Matching a required bulk modulus among crystals of space group I-4m2

The search is for a crystal among 10 crystals of space group I-4m2 whose bulk modulus is 49.7 GPa, within 6.0 GPa. Candidates are calculated one at a time with LDA in SIESTA. The formation energy of every candidate is known from previous calculations and is collected in the following table.

```
candidate   formation energy (eV/atom)
SiGeSn2O8                        -2.06
YSc2InN4                         -1.86
Al2CuAsS2                        -0.79
Ga3As2P                          -0.35
In3SbP2                          -0.12
Al2CuAsSe2                       -0.53
Ge2Pb3C                           0.81
ScNbSiGeO8                       -2.98
Mg5TeSe4                         -1.17
Al2CuAsTe2                       -0.31
```

Previous results for crystals of space group I-4m2 show formation energy and bulk modulus mostly moving in opposite directions, those with a higher formation energy having a lower bulk modulus. This guides the selection.

For Ga3As2P, the first candidate, the calculated bulk modulus is 78.3 GPa. This is too high, so a crystal with a higher formation energy comes next: In3SbP2, with a formation energy of -0.12 eV/atom. It gives 59.1 GPa. Too high a result calls for a higher formation energy. The choice falls on Ge2Pb3C, whose formation energy is 0.81 eV/atom, and it gives 54.5 GPa. It is thus the crystal that was looked for.